### Tuning the mean nearest-neighbour distance of PdSeS (Pca2_1) by share of S replaced by Te

Runs with PET-OMAD-S in UPET determine at which share of S replaced by Te the mean nearest-neighbour distance of PdSeS (Pca2_1) comes to 2.359 Å, within 0.020 Å. The settings open to calculation are 0, 50, 75 and 100 %, and no others.

At 100 % the result is 2.613 Å. The result of the first run, made at an end of the range, is too high. Only settings on one side are left, and 75 % comes next, giving 2.528 Å.

Not far enough yet. A run further on, at 50 %, yields 2.367 Å. This meets the target within the tolerance. The search ends after three runs.